The question addressed is which pressure gives TaNbAl6 (C2/m) a mean nearest-neighbour distance of 2.66 Å to within 0.01 Å. The answer comes from a series of PBEsol calculations in Quantum ESPRESSO. Calculations are limited to a fixed set of settings, namely 0, 2, 4 and 8 GPa.

The initial run is made at 2 GPa and returns 2.69 Å. The latest result is too high. The next setting is taken from the side indicated by the fact that pressure usually brings the atoms closer together, so the search proceeds to 8 GPa, where the value is 2.66 Å. With this, the target of 2.66 Å is met within the tolerance, and no further runs are needed.